Finding a crystal with the wanted formation energy among crystals that contain hafnium

Which of these 15 crystals that contain hafnium has a formation energy of -0.579 eV/atom, within 0.100 eV/atom? I calculated the formation energy with PBEsol in VASP 6.6.1, one candidate at a time. For each candidate, the volume per atom from earlier calculations is as follows.

<table>
<tr><th>candidate</th><th>structure</th><th>volume per atom (Å³)</th></tr>
<tr><td>ZrHf2C2N</td><td>P3m1</td><td>12.1</td></tr>
<tr><td>HfTiSi2Ge2</td><td>C2</td><td>15.6</td></tr>
<tr><td>HfTi2N3</td><td>C2/c</td><td>10.1</td></tr>
<tr><td>HfSi5Ge3C3</td><td>Pm</td><td>15.2</td></tr>
<tr><td>Ca4Zr3HfTe12</td><td>P-1</td><td>29.8</td></tr>
<tr><td>BaCaHf2O6</td><td>Pmm2</td><td>14.0</td></tr>
<tr><td>HfTa2C3</td><td>P2_1/m</td><td>11.3</td></tr>
<tr><td>HfTiW2O8</td><td>Pm</td><td>11.3</td></tr>
<tr><td>Hf2Zn</td><td>I4/mmm</td><td>19.0</td></tr>
<tr><td>Zr2HfVN4</td><td>Pmm2</td><td>11.0</td></tr>
<tr><td>HfZnGa</td><td>P-62m</td><td>16.4</td></tr>
<tr><td>Hf3Nb3C4</td><td>P3m1</td><td>13.9</td></tr>
<tr><td>HfTiW2Mo2</td><td>Imm2</td><td>17.2</td></tr>
<tr><td>Zr2Hf3CN4</td><td>Immm</td><td>11.7</td></tr>
<tr><td>Hf2Zn2GeO8</td><td>C2/m</td><td>11.9</td></tr>
</table>

Earlier results for crystals that contain hafnium show that those with a larger volume per atom mostly have a higher formation energy. I used this to guide the choice.

1. The first candidate is Hf2Zn, and its formation energy comes out as -0.179 eV/atom.
2. That is too high, so next is a crystal with a smaller volume per atom: HfTiW2Mo2, with 17.2 Å³. It gives -0.062 eV/atom.
3. HfTiW2Mo2 broke the rule of thumb, moving away from the target, so volume per atom is only a rough guide. The search continued. Since the result is above the target, I picked HfSi5Ge3C3, with a smaller volume per atom of 15.2 Å³. Its result is 0.205 eV/atom.
4. For HfSi5Ge3C3 the value went the wrong way despite its volume per atom. The rule of thumb does not hold every time, and I carried on. To bring the value down I chose Zr2Hf3CN4, with a smaller volume per atom (11.7 Å³). It gives -1.819 eV/atom.
5. The linear estimate from the last two points gives a volume per atom of about 13.8 Å³. Of the remaining crystals, Hf3Nb3C4 comes closest at 13.9 Å³, with -0.607 eV/atom.

That matches the target of -0.579 eV/atom within the tolerance, so this crystal is the one, found after five runs.